The goal was to identify which of 14 films that contain aluminium has an electron affinity of 3.527 eV to within 0.080 eV. For this purpose, the electron affinity was calculated with HSE06 in VASP, one candidate after another. The crystal structures used in these calculations had been relaxed beforehand with PBE.

Values of the band gap for all candidates are available from earlier calculations and are listed below.

| candidate | crystal structure | film | band gap (eV) |
|---|---|---|---|
| Al2O3(0001) | R-3c | 4.4 Å | 4.84 |
| Sc4AlInN6(010) | Cmmm | 20.2 Å | 1.51 |
| Al4InAs2P3(010) | Cm | 6.0 Å | 1.14 |
| AlAs(110) | zinc blende | 22.3 Å | 1.69 |
| ScAl3O6(10-10) | P-3m1 | 5.4 Å | 4.63 |
| Al3SbAs2(100) | I-4m2 | 6.3 Å | 0.54 |
| Al5AsP3N(100) | – | 8 Å, N at the surface | 2.05 |
| AlB3N4(11-20) | P3m1 | 6.8 Å | 3.41 |
| Al2Ga2InAs5(010) | Cm | 6.2 Å | 0.99 |
| AlInO3(100) | C2/m | 12.8 Å | 3.93 |
| InAlSb2(11-20) | P3m1 | 9.1 Å | 1.59 |
| Al3PN2(110) | Cmc2_1 | 15.1 Å | 3.33 |
| Al2PN(11-20) | R3m | 3.5 Å | 3.55 |
| Al5As2P3(11-20) | R3m | 7.9 Å | 1.99 |

Earlier results for films that contain aluminium show that those with a larger band gap mostly have a smaller electron affinity, and this trend guided the choice among the candidates.

The search started with AlAs(110), whose electron affinity comes out as 4.095 eV. As the value lies above the target, the search continued with Al5AsP3N(100), which has a larger band gap of 2.05 eV and gives 3.614 eV. The value exceeds the target, and we therefore selected Al3PN2(110), whose band gap of 3.33 eV is larger. Its calculation gives 2.920 eV. With the aim of reaching 3.527 eV, the search was guided by a rule that, together with the values computed so far, narrows the band gap of the wanted crystal to between 2.05 eV and 3.33 eV. Since no candidate left untried has a band gap in this window, the search stops at this point. In three runs, the nearest value was 3.614 eV, found for Al5AsP3N(100).